The aim was to find, among 8 films that contain nitrogen, a crystal whose electron affinity equals 3.775 eV to within 0.090 eV. Each candidate was calculated in turn using vdW-DF-cx in SIESTA 5.4.2. Structural relaxation had been performed separately, using r2SCAN, before the properties were calculated. Prior calculations have established the band gap of all the candidates, and we summarise them as follows.

| candidate | crystal structure | film | band gap (eV) |
|---|---|---|---|
| Al3InN4(010) | Cm | 6.4 Å | 1.819 |
| Sc4AlGaN6(010) | C2/m | 13.8 Å | 0.648 |
| ScAl3N4(11-20) | P3m1 | 8.0 Å | 2.543 |
| GeSn2N4(010) | P2_1/m | 6.6 Å | 0.422 |
| AlN(10-10) | wurtzite | 13.5 Å | 2.787 |
| B3P2N(100) | Imm2 | 6.0 Å | 0.943 |
| GaBN2(11-20) | P3m1 | 7.2 Å | 2.069 |
| Sc4AlN5(010) | Immm | 8.9 Å | 0.346 |

In previous work on films that contain nitrogen, crystals with a larger band gap were found for the most part to have a smaller electron affinity. This observation informed the order in which candidates were examined. The search started with GaBN2(11-20), yielding 3.158 eV. The result lies below the target. The next candidate, Al3InN4(010), has a smaller band gap (1.819 eV) and gave 3.740 eV. This crystal thus satisfies the target of 3.775 eV and concludes the search.